Calculations with r2SCAN in GPAW were used to determine at which pressure the minimum direct gap of Al2BN3 (P6_3mc) comes to 5.419 eV, within 0.020 eV. Runs are available at 0, 4, 8 and 12 GPa and at no other settings, which means the setting in question can only be one of these.

A first calculation at 0 GPa yields 5.104 eV. The first run sat at one end of the available settings, and its value came out too low. That left settings on one side only, so the search moved to 4 GPa, which gave 5.270 eV.

Drawing a straight line through the two most recent points puts the target at roughly 7.6 GPa, and the run at 8 GPa, the nearest available setting, yields 5.425 eV. Since the value is within the tolerance, the search ends at this run, having used three runs in total.